The objective is a transverse strain of -0.666 % for ScCuTe2 (P3m1), to within 0.060 %, by adjusting the strain along [11-20] under uniaxial stress. Each run is a PBE calculation in VASP. Only the following settings can be evaluated: -2, -1, +1 and +2 %.

The first run, at +1 %, gives -0.319 %.

With the result too high, the next setting is chosen on the side indicated by physics: a crystal that is stretched in one direction usually shrinks across it. The run at +2 % returns -0.636 %.

The result agrees with the target of -0.666 % within the tolerance, so no further runs are needed.